For Al5SbAs4 (R3m), the strain along [0001] under uniaxial stress is sought at which the band gap equals 0.500 eV to within 0.005 eV. The calculations use PBEsol in VASP 6.6.1. Runs can be carried out at the following settings only: -0.8, 0, +0.8 and +1.6 %.

Starting at -0.8 %, the result is 0.532 eV. Since the first run was made at an extreme setting and returned a value that was too high, the search can continue in one direction only. The next run used 0 % and gave 0.502 eV. The result lies within the tolerance of the target value, so the search is complete after two runs.